The question is which biaxial strain in the (0001) plane brings the mean nearest-neighbour distance of Ti2TaAlC2 (P6_3/mmc) to 2.247 Å, within 0.002 Å. Calculations with PET-OMat-S in UPET answer it. The available settings are -3.6, -2.4, -1.2 and 0 %. No others can be run.

Starting at -2.4 % yields 2.236 Å.

The value so far is too low. It is known that stretching a crystal usually moves its atoms apart. This points to -1.2 %. The run there gave 2.247 Å. This matches the target within the tolerance. The search ends here.